To find a crystal among 15 crystals that contain copper with a formation energy of -0.80 eV/atom (within 0.08 eV/atom), I calculated candidates one at a time using PBEsol in VASP 6.6.1.

Each candidate's mean atomic mass is already available and listed here.

| candidate | structure | mean atomic mass (u) |
|---|---|---|
| Co3Ni2Cu3 | Pmm2 | 61 |
| Al3Ni2Cu | P4mm | 44 |
| Nb3Cu2TeS6 | Amm2 | 60 |
| In2Ni2Cu | P3m1 | 82 |
| Zr2ZnCu3 | P-3m1 | 73 |
| CoCuAgRh | P1 | 83 |
| AlInCu2W4O16 | C2 | 53 |
| Mg3Cu2O5 | R-3m | 28 |
| TiAl3CuPt | Amm2 | 65 |
| ScInCu2O4 | P2/m | 44 |
| GaCuHg2S4 | Aem2 | 83 |
| Al8Co3Cu3Rh2 | Pmm2 | 49 |
| Li2NiCuO4 | I-4m2 | 25 |
| Mn2NiCuSb2 | P-4m2 | 79 |
| KMnCuN2 | P-4m2 | 37 |

Earlier results for crystals that contain copper show that those with a higher mean atomic mass mostly have a higher formation energy, which helps guide the choice.

First up is Mg3Cu2O5, which gives -1.81 eV/atom. That is too low, so a crystal with a higher mean atomic mass comes next: AlInCu2W4O16, whose mean atomic mass is 53 u. It gives -2.00 eV/atom. Here AlInCu2W4O16 breaks the rule of thumb, moving away from the target, so more than mean atomic mass matters. Since the result is below the target, I picked CoCuAgRh, with a higher mean atomic mass of 83 u, and got 0.24 eV/atom. To bring the value down, Co3Ni2Cu3 is next, as its mean atomic mass is lower (61 u). The result is 0.11 eV/atom. With the last result too high, Nb3Cu2TeS6 follows (mean atomic mass 60 u, which is lower), and it gives -0.86 eV/atom. Close enough: this is the crystal that was wanted.